The question was which of 13 crystals that contain aluminium has a minimum direct gap of 1.3 eV, within 0.1 eV. The minimum direct gap had to be calculated with PBE+SOC in GPAW 26.7.0 for one candidate at a time. For the structures themselves, I relied on an earlier relaxation with PBE. The mean atomic mass is already known for every candidate and is listed below:

| candidate | structure | mean atomic mass (u) |
|---|---|---|
| InAlN2 | P3m1 | 42.45 |
| Al4SbAsP2 | P-42m | 45.82 |
| Sc2AlInN4 | Cmmm | 35.97 |
| GaAlP2 | Pmc2_1 | 39.66 |
| GaAlP2 | R3m | 39.66 |
| AlGa2As3 | P3m1 | 65.20 |
| AlAgTe2 | I-42d | 97.51 |
| Al2CuAgS4 | I-4 | 44.20 |
| Al2BAs3 | P3m1 | 48.26 |
| AlSb | zinc blende | 74.37 |
| Al3GaSb4 | P-43m | 79.71 |
| AlGa2P3 | P3m1 | 43.23 |
| YSc2AlN4 | C2/m | 32.73 |

Among crystals that contain aluminium, a higher mean atomic mass has mostly gone together with a smaller minimum direct gap in earlier results, and this guided the search. For Sc2AlInN4, the first candidate, the result was 1.0 eV. This value is too low. A lower mean atomic mass was called for, so I chose YSc2AlN4, at 32.73 u, which gave 1.3 eV. This is the crystal sought. The search took two runs in total.